Using GPAW 26.7.0 and PBEsol, we sought the biaxial strain in the (100) plane at which the strain normal to the plane of In2NiAu (P2/m) comes to 1.809 %, with a tolerance of 0.200 %. We can run at -1.5, -0.75, +0.75 and +1.5 % and at no other setting.

At +0.75 %, the starting value is −0.851 %. So far the result is too low, and a crystal that is stretched in a plane usually gets thinner across it. The search therefore moves to −0.75 %, with 0.944 %. A straight line through the last two runs reaches the target near −1.47 %. The nearest available setting, −1.5 %, gives 1.853 %. This lies close enough to the target of 1.809 %, and the search is complete after three runs.

The table lists every run above in order.

| strain (%) | normal strain (%) |
|---|---|
| 0.75 | −0.851 |
| −0.75 | 0.944 |
| −1.5 | 1.853 |